We want a crystal among 11 crystals of space group P3m1 that contain carbon whose minimum direct gap is 0.396 eV to within 0.090 eV. Each candidate is calculated separately with PBEsol in VASP.

The mean nearest-neighbour distance of every candidate is known from earlier calculations and listed below.

| candidate | mean nearest-neighbour distance (Å) |
|---|---|
| Ti2Si3C5 | 1.92 |
| HfTi2SiC4 | 1.98 |
| Si2GeC3 | 1.90 |
| InSiCN | 1.90 |
| GeC5 | 1.59 |
| SiGe2C3 | 1.81 |
| Si2SnC3 | 1.92 |
| BaGeCO | 2.08 |
| Si5PbC6 | 1.90 |
| Sn5PbC6 | 2.18 |
| Si3CO8 | 1.50 |

Among crystals of space group P3m1 that contain carbon, a larger mean nearest-neighbour distance has mostly gone with a smaller minimum direct gap in earlier results, and the search uses this.

The first calculation, for Si5PbC6, gives a minimum direct gap of 0.992 eV.

To bring the value down, the next choice has a larger mean nearest-neighbour distance: Ti2Si3C5, with 1.92 Å, giving 1.200 eV.

The rule of thumb fails for Ti2Si3C5, whose result is further from the target. Since the mean nearest-neighbour distance does not tell the whole story, the search continues. To bring the value down, the next choice has a larger mean nearest-neighbour distance: BaGeCO, with 2.08 Å, giving 1.138 eV.

The value is too high. Moving to a larger mean nearest-neighbour distance, we take Sn5PbC6, whose mean nearest-neighbour distance is 2.18 Å, and obtain 0.351 eV.

That matches the target of 0.396 eV, and the search among the crystals stops here.